## Exercise: choosing from crystals of four elements by effective electron mass

Using PBEsol in VASP, we calculated the effective electron mass of one candidate at a time, looking among 8 crystals of four elements for a value of 2.280 mₑ within 0.070 mₑ. Earlier calculations had given the band gap for every candidate. These values are collected in the following table.

```
candidate    structure  band gap (eV)
AlGa3InN5         P2/m           0.62
Zn6Te2SeS3        P3m1           0.32
LiNbZnO4        P4_122           2.87
ScGaB2N4          Amm2           1.89
LuTa2AlO8           P2           3.68
Hf4Ni4Ge3Sn      P-43m           0.52
Y6ScInN8          C2/m           0.44
Na2TaNO6           R32           1.25
```

The choice was guided by earlier results for crystals of four elements: among them, a larger band gap mostly came with a larger effective electron mass.

For the first candidate, AlGa3InN5, the calculation gave 0.230 mₑ. Since the value was below the target, the search moved to a larger band gap with LuTa2AlO8, at 3.68 eV, which gave 2.234 mₑ. With the value inside the tolerance around the target of 2.280 mₑ, this crystal was the answer, found after two runs.